**Locating the strain along [110] under uniaxial stress that sets the band gap of SiC (zinc blende)**

The question was at which strain along [110] under uniaxial stress the band gap of SiC (zinc blende) comes to 2.07 eV, within 0.02 eV. We answered it with HSE06@PBE calculations in GPAW. The calculations used structures that had previously been relaxed with PBEsol. Calculations are available only at 0, +1, +2 and +3 %.

The first run, at 0 %, gave 2.27 eV.

The search began at an extreme setting. That run gave a value above the target. All remaining candidates therefore lie on one side. The next run, at +1 %, gives 2.18 eV.

A straight line through the last two runs reaches the target at about +2.2 %. The nearest available setting is +2 %, which gave 2.07 eV.

This lies within the tolerance of the target value. No further runs are needed.

The following table summarizes every run in the sequence in which it was carried out.

| strain (%) | band gap (eV) |
|---|---|
| 0 | 2.27 |
| 1 | 2.18 |
| 2 | 2.07 |